Question: which of 8 films that contain titanium has an ionisation energy of 7.656 eV, within 0.080 eV? We calculate the ionisation energy one candidate at a time, using r2SCAN in VASP. We already have band gaps for all candidates from earlier calculations. They are listed below.

| candidate | crystal structure | film | band gap (eV) |
|---|---|---|---|
| TiCoSb(110) | half-Heusler | 12.5 Å | 0.4 |
| MgTi2O5(001) | Cmcm | 10.0 Å | 2.7 |
| HfTiS4(010) | Pc | 12.4 Å | 1.2 |
| TiFeO3(10-11) | R-3 | 8.3 Å | 0.2 |
| TiSi3C4(11-20) | P3m1 | 7.8 Å | 1.0 |
| Sr2TiSnO6(100) | I4/m | 8.4 Å | 2.9 |
| TiO2(11-20) | P6_222 | 12.4 Å | 3.6 |
| Ti2N2O(010) | Cc | 10.2 Å | 1.9 |

The choice is guided by earlier results for films that contain titanium. They show that a larger band gap mostly comes with a higher ionisation energy.

For HfTiS4(010), the first candidate, we get 6.429 eV. The value falls short. Sr2TiSnO6(100) has a larger band gap, namely 2.9 eV. We calculate it and get 6.453 eV. The result is below the target. The next candidate should have a larger band gap. We take TiO2(11-20), whose band gap is 3.6 eV, and get 7.630 eV. The result is close enough to the target. So this crystal is the one we wanted.